### A target bulk modulus among crystals that contain gallium

Calculations with PET-OMAD-S in UPET are made, candidate by candidate, to find which of 9 crystals that contain gallium reaches a bulk modulus of 26.2 GPa within 6.0 GPa.

Values of formation energy from earlier calculations are available for all candidates. They are given below.

\begin{tabular}{lr}
\hline
candidate & formation energy (eV/atom) \\
\hline
Al2GaInSb3As (Pm) & -0.138 \\
Al2Ga2PN3 (Pmm2) & -0.748 \\
YGaSn (P-62m) & -0.595 \\
GaSbAs2 (Pm) & 0.008 \\
AlGaInSb3 (P3m1) & -0.087 \\
Y6ScGaN8 (R-3m) & -1.648 \\
GaInB2N4 (P3m1) & -0.247 \\
Al3Ga3Sb2As4 (Pc) & -0.257 \\
GaInSe2 (Pmn2\_1) & -0.457 \\
\hline
\end{tabular}

For crystals that contain gallium, earlier results indicate that the bulk modulus is mostly lower where the formation energy is higher. Candidates are chosen accordingly.

1. A value of 170.5 GPa is calculated for the first candidate, Y6ScGaN8.
2. As the last value lies above the target, YGaSn, with a higher formation energy of -0.595 eV/atom, follows. It yields 63.3 GPa.
3. A straight-line estimate through the last two results gives a formation energy of about -0.231 eV/atom. The nearest remaining candidate, GaInB2N4 at -0.247 eV/atom, yields 215.9 GPa.
4. For GaInB2N4, the result departs from the target, against the expected tendency. This shows that more than the formation energy is involved. The search proceeds. A higher formation energy is sought because the last value is too high. The candidate GaSbAs2 (0.008 eV/atom) is taken and gives 27.4 GPa.

This result is close enough to 26.2 GPa, and the crystal is taken as the one sought. In total, four runs were made.